Out of 8 crystals of space group Amm2 that contain phosphorus, I want one whose Young's modulus comes to 126 GPa within 2 GPa. The calculations use r2SCAN in the unnamed code, and I do them for one candidate at a time.

For each candidate, the mean nearest-neighbour distance is known from earlier calculations:

| candidate | mean nearest-neighbour distance (Å) |
|---|---|
| GaIn3P4 | 2.46 |
| GaIn3As2P2 | 2.50 |
| TiPN3 | 1.70 |
| Al4AsP3 | 2.38 |
| In4SbAsP2 | 2.61 |
| Al4As3P | 2.42 |
| In4As3P | 2.60 |
| Ga4SbAsP2 | 2.42 |

Earlier results for crystals of space group Amm2 that contain phosphorus show that those with a larger mean nearest-neighbour distance mostly have a lower Young's modulus. This relation guides the choice among the candidates.

1. The first candidate is In4As3P, with a Young's modulus of 78 GPa.
2. That is too low, so the next candidate should have a smaller mean nearest-neighbour distance. I chose Al4AsP3, whose mean nearest-neighbour distance is 2.38 Å. It gives 126 GPa.

The result meets the target value 126 GPa, so this is the crystal I was looking for.